Among crystals of space group C222, a crystal with the wanted maximum zone-centre phonon frequency without LO shift

Goal: find, among 10 crystals of space group C222, a crystal whose maximum zone-centre phonon frequency without LO shift is 389.97 cm⁻¹ give or take 10.00 cm⁻¹. Method: PET-OMat-S, code: UPET, one crystal per run.

The table below lists the bulk modulus of each candidate, taken from earlier calculations.

| candidate | bulk modulus (GPa) |
|---|---|
| Ta3Si4Ge2 | 170 |
| Nb2VSi6 | 171 |
| Nb3Si4As2 | 158 |
| Hf3VSi8 | 142 |
| Ga8AuSb | 51 |
| AgPdSn8 | 45 |
| Hf2CoPt3Si4 | 183 |
| MgZnCd3Te4Se | 38 |
| Ti2NbGe6 | 122 |
| Hf3TaSi8 | 146 |

For crystals of space group C222, earlier results show a maximum zone-centre phonon frequency without LO shift that is mostly higher where the bulk modulus is higher. We let this guide which candidate to try. The first candidate is Nb3Si4As2. Its maximum zone-centre phonon frequency without LO shift comes out as 377.09 cm⁻¹. To bring the value up we choose a higher bulk modulus: Ta3Si4Ge2 has 170 GPa and gives 391.79 cm⁻¹. The result lies within the tolerance, so this crystal is the one we wanted.